The surface energy across films that contain indium: a search for one value

Among 9 films that contain indium, we look for one with a surface energy of 0.86 J/m², within 0.02 J/m². We calculate candidates one by one with r2SCAN in the unnamed plane-wave code.

The table lists the mean nearest-neighbour distance of every candidate, taken from earlier calculations.

| candidate | crystal structure | film | mean nearest-neighbour distance (Å) |
|---|---|---|---|
| Ga2InAs2P(11-20) | P3m1 | 6.2 Å | 2.4324 |
| InP(11-20) | wurtzite | 8.4 Å | 2.5181 |
| In2CS(11-20) | R3m | 11.5 Å | 2.2511 |
| Sc4InN5(110) | I4/mmm | 9.1 Å | 2.1974 |
| InCuO2(11-20) | R-3m | 6.7 Å | 1.8946 |
| GaInSb2(100) | Pmn2_1 | 8.9 Å | 2.6926 |
| Sc3GaIn2N6(010) | C2/m | 9.6 Å | 2.1144 |
| YSc3InN5(110) | I4mm | 6.9 Å | 2.2207 |
| InGaZnO4(11-20) | R3m | 6.7 Å | 1.9315 |

The choice follows a trend seen in earlier results for films that contain indium. Those with a larger mean nearest-neighbour distance mostly have a lower surface energy. The first candidate is Ga2InAs2P(11-20). It gives 0.68 J/m². The value is too low. Next comes In2CS(11-20), whose mean nearest-neighbour distance of 2.2511 Å is smaller, and it gives 0.87 J/m². The result lies within the tolerance of the target, which makes this the crystal we seek.